## On the number of layers required for a given mean nearest-neighbour distance of GeSnS2 (Pmc2_1)

At which number of layers does the mean nearest-neighbour distance of GeSnS2 (Pmc2_1) come to 2.5006 Å, within 0.0010 Å? Calculations with rev-vdW-DF2, carried out in VASP, are used to answer this. The settings for which runs can be made are limited to 1, 2, 3 and 4 layers. Values between or beyond these cannot be calculated.

The search begins at 4 layers, where the result is 2.5109 Å.

The first run, at the extreme setting, gave a value that was too high, which leaves only one direction open. The run at 2 layers comes next and yields 2.5001 Å. This result is acceptable within the tolerance, which ends the search.